**A crystal with a chosen ionisation energy, picked from films with (001) faces**

Search over 10 films with (001) faces for an ionisation energy of 5.21 eV, within 0.20 eV. Method: PBEsol. Program: VASP 6.6.1. One candidate per run. The band gap of each candidate is known from earlier calculations. The table lists them.

```
candidate     crystal structure             film  band gap (eV)
LuVO4(001)               I4_1/a           11.0 Å           2.52
ZrSiO4(001)              I4_1/a           13.1 Å           4.13
KHgSe(001)                 C2/m           14.5 Å           0.81
CdCl2(001)                 Pnnm            5.8 Å           2.53
TeO2(001)              P4_32_12            7.4 Å           3.32
TaNO(001)                P2_1/c            7.7 Å           1.83
CsSbO2(001)                C2/c            7.1 Å           2.44
SrZnO2(001)                Pnma           16.9 Å           1.94
Sc2GaN3(001)             I4/mmm           13.2 Å           0.19
Ge(001)                P4_32_12  8.8 Å, H-capped           1.35
```

Among films with (001) faces, those with a larger band gap mostly have a higher ionisation energy. The search uses this.

The search starts with TaNO(001). The result is 6.96 eV. The result is above the target. KHgSe(001) has a smaller band gap (0.81 eV) and is tried next. It gives 3.29 eV. A straight line through the last two results puts the target at a band gap of about 1.34 eV. Of the candidates left, Ge(001) comes nearest, with 1.35 eV. It gives 5.10 eV. That matches 5.21 eV. Search done after three runs.